Search among crystals that contain cadmium for a given elastic constant C33

Target: an elastic constant C33 of 107.4 GPa within 1.0 GPa, among 9 crystals that contain cadmium. Each candidate is calculated in turn with LDA in GPAW. Known mean nearest-neighbour distances of the candidates, taken from earlier calculations, are listed below.

| candidate | mean nearest-neighbour distance (Å) |
|---|---|
| BeCd2Te2S (I-4m2) | 2.47 |
| Zn2CdS3 (I-4m2) | 2.33 |
| NaCdP (P6_3mc) | 2.59 |
| CdSe (wurtzite) | 2.60 |
| CdZnS2 (P-4m2) | 2.35 |
| Cd2SeS (R3m) | 2.52 |
| CdO (wurtzite) | 2.15 |
| CdHg2S3 (I-4m2) | 2.51 |
| CdS (wurtzite) | 2.49 |

The search is guided by earlier results for crystals that contain cadmium: where the mean nearest-neighbour distance is larger, the elastic constant C33 is mostly lower.

NaCdP first. Its elastic constant C33 comes out as 39.9 GPa.

Since the result falls short, the next pick has a smaller mean nearest-neighbour distance: CdO at 2.15 Å, yielding 107.7 GPa.

Match found after two runs: this crystal meets 107.4 GPa within tolerance.